## The pressure that gives SrTa2Bi2O9 (I4/mmm) a chosen density

This search looks for the pressure that brings the density of SrTa2Bi2O9 (I4/mmm) to 9.16 g/cm³. A deviation of up to 0.02 g/cm³ is accepted. All runs use r2SCAN in VASP. The set of possible settings was limited to 0, 2, 4 and 6 GPa.

We begin at 2 GPa. The result is 9.03 g/cm³.

The value obtained so far is too low. Since pressure raises the density, the search moves to 4 GPa. This run gives 9.16 g/cm³.

This is close enough to the target value of 9.16 g/cm³. The search therefore ends.